# Crystals with the zinc-blende structure: matching a target band gap

Which of 11 crystals with the zinc-blende structure has a band gap of 1.0 eV, within 0.1 eV? Each candidate is calculated in turn. The calculations use PBE+SOC in Elk. The structures used here come from an earlier relaxation with PBEsol.

The table below gives the known mean atomic mass of each candidate.

| candidate | mean atomic mass (u) |
|---|---|
| InSb | 118 |
| GaSb | 96 |
| InP | 73 |
| BeTe | 68 |
| AlSb | 74 |
| ZnS | 49 |
| BeSe | 44 |
| ZnSe | 72 |
| InAs | 95 |
| CdSe | 96 |
| InN | 64 |

Earlier results cover crystals with the zinc-blende structure. In them, a smaller band gap usually accompanies a higher mean atomic mass. That trend guides which candidate comes next.

1. CdSe is calculated first. Its band gap is 0.5 eV.
2. The result is too low. Next comes AlSb, with a lower mean atomic mass of 74 u. Its value is 1.0 eV.

That is the crystal looked for. No further candidates are needed.